Selection among films with (010) faces of a crystal with a prescribed electron affinity

An electron affinity of 4.40 eV, within 0.07 eV, is to be found among 10 films with (010) faces. Calculations with r2SCAN in GPAW 26.7.0 are carried out for one candidate at a time. The band gap of each candidate is known from earlier calculations and is listed in the table below.

```
candidate      crystal structure    film  band gap (eV)
CaC2(010)                   C2/c   8.2 Å           2.47
SiO2(010)                     Cc  13.1 Å           2.42
CaCl2(010)                  Pnnm   6.5 Å           6.04
Zn3SeS2(010)                Imm2   5.8 Å           2.50
Sn3Te2Se(010)               C2/m  13.1 Å           0.69
Al4GaAs5(010)                 Cm   6.0 Å           0.65
Au2O3(010)                  Fdd2   6.4 Å           0.37
CdP2(010)                 Pna2_1   5.5 Å           1.10
ZnHg2Te3(010)               Imm2   6.9 Å           1.34
Ga3As2P(010)                Imm2  11.8 Å           1.31
```

The selection makes use of the observation, from earlier results for films with (010) faces, that a larger band gap is mostly accompanied by a smaller electron affinity.

The calculation is first performed for Sn3Te2Se(010), yielding an electron affinity of 3.89 eV. This result is too low, so a crystal with a smaller band gap is taken next: Au2O3(010), with a band gap of 0.37 eV. It gives 6.33 eV. To lower the result, a crystal with a larger band gap is required, and Al4GaAs5(010), with 0.65 eV, is selected. It gives 4.94 eV. It is expected, on the evidence of the completed runs and of the search rule, that the wanted crystal has a band gap between 0.65 eV and 0.69 eV. No untried candidate is found in this interval, so the search ends here. Of the crystals computed, Sn3Te2Se(010) came closest, with 3.89 eV.